Selecting among crystals that contain silicon by volume per atom

We seek, among 10 crystals that contain silicon, a crystal whose volume per atom is 13.88 Å³, to within 0.70 Å³. Candidates are calculated one after another with PBE in VASP. The candidates and their known mean atomic masses appear in the table.

```
candidate    structure  mean atomic mass (u)
SiGe3Sn2N8          C2                    43
SiGe7Pb4          P3m1                   114
Si9Pb              I-4                    46
ZrHfSi2         P2_1/m                    81
SiTeS       I2_12_12_1                    63
CoNi7Si4         P-3m1                    49
Ru2MoSi6          Immm                    52
Ti3NiSi8         Pm-3m                    36
SiGeO4            P6_3                    27
Si4GeC5           P3m1                    25
```

The choice is guided by a trend seen in earlier results for crystals that contain silicon. In these, the volume per atom is mostly larger where the mean atomic mass is higher.

1. For CoNi7Si4, the first candidate, the calculation yields 10.96 Å³.
2. The value lies below the target. A higher mean atomic mass is called for, and SiTeS, at 63 u, gives 29.51 Å³.
3. By a linear estimate from the last two results, the target corresponds to a mean atomic mass near 51 u. The closest remaining candidate is Ru2MoSi6 (52 u), which yields 13.44 Å³.

This value is close enough to the target of 13.88 Å³. The search among the crystals ends here.